Reaching a chosen mean nearest-neighbour distance in GeC5 (P3m1) by adjusting the biaxial strain in the (0001) plane

Using VASP 6.6.1 at the PBEsol level, we search for the biaxial strain in the (0001) plane that brings the mean nearest-neighbour distance of GeC5 (P3m1) to 1.5865 Å within 0.0006 Å. We considered exclusively the values -1.2, 0, +1.2 and +2.4 %.

Starting from 0 %, the result is 1.5906 Å. Physical reasoning sets the next step: stretching a crystal usually moves its atoms apart. As the value is too high, the search continues at −1.2 % and obtains 1.5864 Å. After two runs, −1.2 % is found to give 1.5864 Å, which meets the target of 1.5865 Å. By interpolation, a value of exactly 1.5865 Å lies at about −1.17 %.